Young's modulus of Al4C3 (R-3m) against biaxial strain in the (0001) plane, aiming for a target value

This search looks for the biaxial strain in the (0001) plane giving Al4C3 (R-3m) a Young's modulus of 274 GPa, with a tolerance of 1 GPa. Each run is a PBEsol calculation in Quantum ESPRESSO. We can run at -0.5, 0, +0.5 and +1 % and at no other settings.

First run at 0 %: 279 GPa. The value is above the target. With only one point the direction is unknown, so we try +1 %, which gives 269 GPa. By a linear estimate the target sits at about +0.50 %, so the next run is at the nearest available setting, +0.5 %. Result: 274 GPa. That is near enough to 274 GPa. Search finished after three runs.